The minimum direct gap of BaSrZrTiO6 (Pmmm) is to reach 2.35 eV, within 0.01 eV, by a suitable choice of pressure. Calculations with PBE in CP2K find it. Runs are possible only at 0, 2, 4, 6 and 8 GPa.

The first run, at 0 GPa, gives 2.32 eV. Too low already at the end setting: this leaves only the settings on one side. Trying 4 GPa next gives 2.38 eV.

A linear estimate gives about 2.0 GPa. The nearest setting that can be run is 2 GPa. It gives 2.35 eV. The result meets the target 2.35 eV within the tolerance, so no further run is needed.